The aim is to find, among 12 crystals of space group Pc that contain nitrogen, one with a Young's modulus of 359 GPa (tolerance 9 GPa). Candidates are calculated one by one using PET-OMat-S in UPET.

Values of formation energy from earlier calculations are listed for every candidate below.

| candidate | formation energy (eV/atom) |
|---|---|
| Zn2SiSnN4 | −0.414 |
| Zr2TaNbC2N2 | −1.134 |
| ZrHf2BCN | −1.143 |
| Mg2SiSnN4 | −0.767 |
| Mg2GeSnN4 | −0.500 |
| ZnCd2WN4 | −0.110 |
| Zn2SiGeN4 | −0.540 |
| Ti3MoN2 | −1.112 |
| Nb4SbAsN2 | −0.516 |
| Mg2SiGeN4 | −0.928 |
| TaNbAsN | −0.527 |
| Zn2GeSnN4 | −0.113 |

For crystals of space group Pc that contain nitrogen, earlier results link a higher formation energy to a lower Young's modulus in most cases, so candidates were chosen with this in mind.

The search begins with ZnCd2WN4, whose Young's modulus comes out at 114 GPa. Too low. Moving to a lower formation energy, the search takes ZrHf2BCN, at −1.143 eV/atom, which returns 359 GPa. As this is close enough to the target of 359 GPa, no further crystals were examined.